Which of the 11 crystals of space group Cmcm that contain oxygen has a maximum atomic spin moment of 1.519 μB, to within 0.100 μB? Calculations with r2SCAN in VASP 6.6.1 answer this, taking one candidate at a time.

The volume per atom of each candidate is known from earlier calculations and is listed below.

| candidate | volume per atom (Å³) |
|---|---|
| CaVO3 | 16.802 |
| CrNiO4 | 11.356 |
| VZnO3 | 13.991 |
| CrSbO4 | 12.209 |
| CrAsO4 | 11.146 |
| MnSeO4 | 13.137 |
| SrCuO2 | 14.322 |
| FePO4 | 10.749 |
| CrHO2 | 8.415 |
| SrNiO2 | 13.893 |
| VHO2 | 8.596 |

In earlier results for crystals of space group Cmcm that contain oxygen, the maximum atomic spin moment mostly falls as the volume per atom rises: a larger volume per atom goes with a smaller maximum atomic spin moment. The candidates are chosen accordingly.

Run 1: CrAsO4, 2.854 μB. The value is above the target, which calls for a larger volume per atom. SrNiO2, at 13.893 Å³, gives 1.536 μB. With this result the crystal matches the target of 1.519 μB within the tolerance, and the search stops.